**Matching a wanted effective hole mass within crystals of four elements**

Candidates: 14 crystals of four elements. Target effective hole mass: 0.46 mₑ, within 0.07 mₑ. Method: PBEsol in SIESTA 5.4.2, one candidate at a time.

The table lists the band gap for each candidate. The values come from earlier calculations.

| candidate | band gap (eV) |
|---|---|
| Ga2In3As2P3 (Cm) | 0.385 |
| Zr4Co4BiSb3 (P-43m) | 1.058 |
| MgCd3TeSe3 (P3m1) | 0.703 |
| Al4Sb2AsP (Cm) | 0.845 |
| Al4GaInAs6 (P3m1) | 0.640 |
| ScCdPS (R3m) | 1.900 |
| Ga2CdSiAs4 (I-42m) | 0.320 |
| ScAl2InN4 (P3m1) | 1.772 |
| Mg3Zn2CdS6 (P3m1) | 1.990 |
| Li4Zn4Sb3P (P-43m) | 0.558 |
| Zr2HfSiO8 (Pmmm) | 1.536 |
| Zr2GeSnO8 (P2/m) | 1.471 |
| Si2GeSnO8 (Imm2) | 2.098 |
| Zn2Pb2SeS3 (P3m1) | 0.614 |

Among crystals of four elements, a larger band gap mostly goes with a larger effective hole mass. Earlier results show this. The choice of candidate follows it. The search starts with Zr2GeSnO8. The result is 1.78 mₑ. That is too high. The next candidate has a smaller band gap: Ga2CdSiAs4, at 0.320 eV. It gives 0.06 mₑ. By a linear estimate, the target lies near a band gap of 0.588 eV. The next candidate is Zn2Pb2SeS3 (0.614 eV), the closest left. It gives 0.68 mₑ. Fitting a straight line to the last two points gives a band gap of about 0.510 eV. Li4Zn4Sb3P, at 0.558 eV, is the nearest match left. It yields 0.12 mₑ. The search is complete, with four runs made in total. It did not find the wanted crystal. Its band gap should be between 0.558 eV and 0.614 eV, judging by the results and the search rule. The untried candidates all lie outside that range. Zn2Pb2SeS3's result of 0.68 mₑ was the closest.